This search asks at which pressure ZnCuSn2O6 (R3) reaches a lattice parameter c of 14.0897 Å, within 0.0300 Å. MACE with MACE-MPA-0 supplies the values. Only the settings 0, 4, 8 and 16 GPa are available for a run, and the search stays within them.

The search begins at 0 GPa, which gives 14.2705 Å. The current result is too high. Since pressure usually shortens the lattice parameters, the next run moves to 8 GPa, which gives 13.9330 Å. Drawing a straight line through the last two results, we expect the target at about 4.3 GPa. The closest setting we can use is 4 GPa, which yields 14.0967 Å. That is close enough to the target of 14.0897 Å, and the search ends here.

The table below lists every run described above, in the order in which we make them.

```
pressure (GPa)    c (Å)
0               14.2705
8               13.9330
4               14.0967
```